# Screening crystals that contain indium for a target band gap

This search aimed to find, among 12 crystals that contain indium, one whose band gap came within 0.100 eV of 0.961 eV. Each candidate was calculated in turn with B3LYP using VASP. These calculations were based on structures that had earlier been relaxed with r2SCAN. Each candidate's mean atomic mass was available in advance and is shown in the table below.

| candidate | structure | mean atomic mass (u) |
|---|---|---|
| InCuSe2 | P-4m2 | 84 |
| In2BN3 | P3m1 | 47 |
| ScInO3 | R3m | 42 |
| Ga7InSb8 | F-43m | 99 |
| Ga5In3Sb8 | I-4m2 | 104 |
| AlIn2P3 | Imm2 | 58 |
| Ga3In3Sb5As | Cm | 103 |
| Al2In4As3P3 | Cm | 69 |
| In4Cu4SeS7 | Imm2 | 64 |
| Al2Ga3InN6 | P-4m2 | 38 |
| Sc2AlIn3N6 | P2/m | 45 |
| Al2InBN4 | P3m1 | 29 |

Among crystals that contain indium, earlier results had shown that a higher mean atomic mass was mostly accompanied by a smaller band gap. I used this to choose the next candidate.

The calculation for Ga5In3Sb8, the first candidate, gave 0.339 eV. The result was too low. A candidate with a lower mean atomic mass was therefore chosen, InCuSe2 at 84 u, and it gave 1.029 eV. This was the crystal that had been sought, and the search ended there.